The search here runs through 9 crystals of three elements, looking for a Fermi velocity of 10.27 ×10⁵ m/s within 0.40 ×10⁵ m/s. Each candidate is calculated in turn with vdW-DF-cx, using Quantum ESPRESSO 7.5.

As a starting point, here is the mean nearest-neighbour distance of each candidate from earlier calculations.

\begin{tabular}{lr}
\hline
candidate & mean nearest-neighbour distance (Å) \\
\hline
WMoN2 (P3m1) & 1.98 \\
LiCdAg2 (Heusler) & 2.81 \\
CdAg2Au (Heusler) & 2.83 \\
AlWN2 (P3m1) & 1.90 \\
MgCdAg2 (Heusler) & 2.86 \\
InCd2Ag (F-43m) & 3.00 \\
ZrTiN2 (P4/mmm) & 2.20 \\
RuWN2 (P3m1) & 2.01 \\
TaWN2 (P3m1) & 1.97 \\
\hline
\end{tabular}

Among crystals of three elements, a larger mean nearest-neighbour distance has mostly gone together with a higher Fermi velocity in earlier results, and that pattern guides the search.

The first candidate is WMoN2, and its Fermi velocity comes out as 3.70 ×10⁵ m/s. Below the target, then. Next in line is LiCdAg2, chosen for its larger mean nearest-neighbour distance of 2.81 Å, and it gives 12.11 ×10⁵ m/s. Above the target, then. Next in line is ZrTiN2, chosen for its smaller mean nearest-neighbour distance of 2.20 Å, and it gives 7.42 ×10⁵ m/s. In the end, no crystal turned up. Between 2.20 Å and 2.81 Å is where the mean nearest-neighbour distance of the sought crystal ought to fall, according to both the rule behind the search and the values obtained so far, but every candidate not yet tried lies outside that band. The best near miss was LiCdAg2, at 12.11 ×10⁵ m/s.